Calculations with PBEsol in the unnamed plane-wave code serve to find the share of Ba replaced by Sr at which the refractive index of BaO (rock salt) equals 2.05 within 0.01. Runs could be performed at 0, 25, 50, 75 and 100 % and at no other settings.

The search starts at 100 %, which gives 1.97. The first run, at the extreme end of the available settings, gives a value below the target, so only the settings on one side remain. The next is 75 %, which gives 2.00. A linear estimate from the last two runs puts the target near 33 %. The closest setting available is 25 %, which gives 2.05. This is close enough to the target, and three runs suffice.